**Density screening of crystals that contain ruthenium against a target value**

Using the unnamed code with r2SCAN, the density is calculated for candidates from 10 crystals that contain ruthenium, one at a time, until one reaches 9.5 g/cm³ within 0.1 g/cm³.

The candidates, with their previously known mean atomic masses, are these:

| candidate | mean atomic mass (u) |
|---|---|
| Al2Ru (cubic Laves) | 51.68 |
| RuO2 (rutile) | 44.36 |
| NaRu3 (Cu3Au type) | 81.55 |
| RuBi (zinc blende) | 155.02 |
| LuRu2Si2 (I4/mmm) | 86.66 |
| Cd2Ru (P6/mmm) | 108.63 |
| Nb3Ru (Fm-3m) | 94.95 |
| NbRu (P4/mmm) | 96.99 |
| RuTe (Imm2) | 114.33 |
| LaRu2P2 (I4/mmm) | 80.60 |

In earlier work on crystals that contain ruthenium, those with a higher mean atomic mass were mostly found to have a higher density. Candidates are picked with this in mind.

A first calculation, for Cd2Ru, returns 10.3 g/cm³. The result lies above the target. The next choice, Nb3Ru, has a lower mean atomic mass of 94.95 u and gives 9.5 g/cm³. With this the search is complete after two runs: this is the crystal required.